# Screening crystals that contain aluminium for a target bulk modulus

To find which of 10 crystals that contain aluminium reaches a bulk modulus of 97.8 GPa within 7.0 GPa, candidates are calculated in turn with MACE-MPA-0 in MACE.

For each candidate, the formation energy has been computed before. The following table lists these values.

| candidate | structure | formation energy (eV/atom) |
|---|---|---|
| Al2GaIn3As4P2 | C2 | -0.3391 |
| AlGa2InO6 | R3 | -2.1788 |
| AlGaIn2Sb2As2 | Fmm2 | -0.2045 |
| AlInBiAs | P3m1 | -0.0477 |
| Al4FeHgS8 | F-43m | -0.7972 |
| AlGaInAs3 | Imm2 | -0.3428 |
| La2AlGaO6 | P4/mmm | -3.1172 |
| TaNbAl2O8 | Pnc2 | -3.0020 |
| TaAlCoRh | P4mm | -0.6105 |
| Sc2AlGa3P5N | P31m | -0.5235 |

The search is guided by a trend seen in earlier results for crystals that contain aluminium, where a higher formation energy mostly comes with a lower bulk modulus.

Starting with AlGaInAs3, we obtain 62.1 GPa. The result lies below the target, so the next choice is Al4FeHgS8, with a lower formation energy of -0.7972 eV/atom. This gives 84.4 GPa. As the result falls short of the target, we turn to a crystal with a lower formation energy, namely AlGa2InO6 (-2.1788 eV/atom), which yields 183.6 GPa. The closest that any computed crystal came was 84.4 GPa, for Al4FeHgS8. The earlier results and the search rule suggest that a crystal meeting the target of 97.8 GPa would have a formation energy between -2.1788 eV/atom and -0.7972 eV/atom. As no untried candidate lies between these two values, the search ends at this point with no crystal found.